# A wanted mean nearest-neighbour distance among crystals that contain oxygen

Here, 14 crystals that contain oxygen are candidates. One of them should have a mean nearest-neighbour distance of 2.2515 Å, within 0.0100 Å. The candidates are calculated one by one with MACE-MPA-0, using MACE.

The mean atomic mass is already known for each candidate. It is listed below.

| candidate | mean atomic mass (u) |
|---|---|
| YNbO4 (P-4m2) | 41.0 |
| ScGaCu2O4 (C2/m) | 38.2 |
| TaFePb2O6 (C2/m) | 74.7 |
| MnCrO4 (Cmmm) | 28.5 |
| NaYO2 (I4_1/amd) | 36.0 |
| TiAl2Bi3O9 (P4/mmm) | 58.2 |
| BaAl2RuO6 (R32) | 38.8 |
| MgZn3O4 (R3m) | 35.6 |
| ZrGeO4 (P-4m2) | 38.0 |
| ZrHf2TiO8 (P2/m) | 52.0 |
| LaLuTaAsO8 (Cm) | 58.1 |
| Al2P3H3O9 (P6_3/m) | 17.3 |
| ZrHfPb2O6 (Fm-3m) | 78.0 |
| TiRuO4 (I4_1md) | 35.5 |

Among crystals that contain oxygen, a higher mean atomic mass has mostly been found together with a larger mean nearest-neighbour distance. The choice of candidates is guided by this.

The search begins with ZrGeO4. It gives 1.9605 Å. This is too low. So a crystal with a higher mean atomic mass is taken next: TiAl2Bi3O9, with 58.2 u. It gives 2.0583 Å. The value is too low. The next candidate, TaFePb2O6, has a higher mean atomic mass (74.7 u). For it, 2.1404 Å is obtained. The result is too low. A higher mean atomic mass is therefore sought. ZrHfPb2O6 is chosen (78.0 u), and it gives 2.2548 Å. The crystal sought has therefore been found.